Which of the films that contain tantalum has the wanted electron affinity

An electron affinity of 3.00 eV, within 0.08 eV, is wanted from one of 13 films that contain tantalum. Calculations with PBEsol in the unnamed code test the candidates one after another. Each candidate's band gap, taken from earlier calculations:

```
candidate        crystal structure    film  band gap (eV)
LaTaSi2O8(100)               I-4m2   3.4 Å          1.867
TaZn2N3(100)                Cmc2_1   9.7 Å          2.154
LaTaSiGeO8(100)              I-4m2  10.4 Å          2.588
YTaO4(100)                    P2_1   5.1 Å          2.970
ScTaO4(100)                   Cmmm   6.7 Å          1.357
MgTaNbO6(001)              P-42_1m   9.2 Å          1.832
TaSi3C4(11-20)                P3m1   6.3 Å          0.485
TaSiC2(11-20)                 P3m1   6.4 Å          0.147
MgTa2O6(010)                Pmn2_1  11.0 Å          3.620
TaNbO5(010)                 P2_1/m   9.6 Å          2.092
LaTaO4(010)                   P2/c  17.0 Å          3.837
LiTa2AgTe6(010)               C2/m   3.7 Å          0.510
TaBO4(100)                I4_1/amd   9.3 Å          2.998
```

Among films that contain tantalum, those with a larger band gap mostly have a smaller electron affinity, according to earlier results. The search follows this.

The first calculation, for TaBO4(100), gives an electron affinity of 4.29 eV. We need to come down, so we choose LaTaO4(010), whose band gap is larger, at 3.837 eV. This gives 2.99 eV. This crystal fits. No further candidate is needed.